## Search among crystals that contain niobium for a target band gap

This memo sets out a search among 10 crystals that contain niobium for a band gap of 2.58 eV within 0.10 eV, calculating one candidate at a time with RPBE in SIESTA. All structures were first relaxed at the PBEsol level.

Known values of mean atomic mass for the candidates are as follows.

```
candidate                  mean atomic mass (u)
YNbO4 (P2/c)                                 41
HfNb3N4 (Pm-3m)                              64
LiNbO3 (C2/m)                                30
Li2NbBiO6 (R3)                               41
Na2TaNbO6 (R3)                               42
SrNbO3 (cubic perovskite)                    46
Y2TaNbO8 (P-1)                               48
Hf2TiNbO8 (P2)                               52
Li2TaNbO6 (R3)                               38
ZrHf2NbSi4 (Pmm2)                            82
```

Earlier results for crystals that contain niobium show that those with a higher mean atomic mass mostly have a smaller band gap. This guides the choice of candidates. First candidate: SrNbO3, giving a band gap of 0.00 eV. Next comes LiNbO3, chosen for its lower mean atomic mass of 30 u because the last result was too low, and it yields 3.65 eV. The straight line through the two latest results meets the target at a mean atomic mass of about 35 u. Among the remaining crystals Li2TaNbO6, with 38 u, is closest, and its result is 3.47 eV. The value exceeds the target. We therefore moved to YNbO4, whose mean atomic mass is higher at 41 u, and obtained 3.38 eV. Being too high, this points towards a higher mean atomic mass. The candidate Na2TaNbO6, with a mean atomic mass of 42 u, gives 2.58 eV. The result lies within tolerance of the target of 2.58 eV, so the search closes with this crystal.